Search over the pressure for a desired mean nearest-neighbour distance of ZnSiN2 (P-6m2)

The target is a mean nearest-neighbour distance of 1.829 Å for ZnSiN2 (P-6m2), to within 0.001 Å. Runs with rev-vdW-DF2 in VASP 6.6.1 at different values of the pressure are used to locate it. The available settings for this search are 0, 1.5, 3 and 6 GPa, so the answer has to be taken from these alone.

Starting at 0 GPa, we obtain 1.835 Å.

With the value too high, the choice of the next setting follows from the fact that pressure usually brings the atoms closer together. Accordingly, 1.5 GPa is tried next, and it yields 1.832 Å.

From a straight line through the latest two values, the target falls at roughly 3.0 GPa. Running the nearest setting, 3 GPa, gives 1.829 Å.

Since this matches the target of 1.829 Å within the tolerance, no further runs are needed.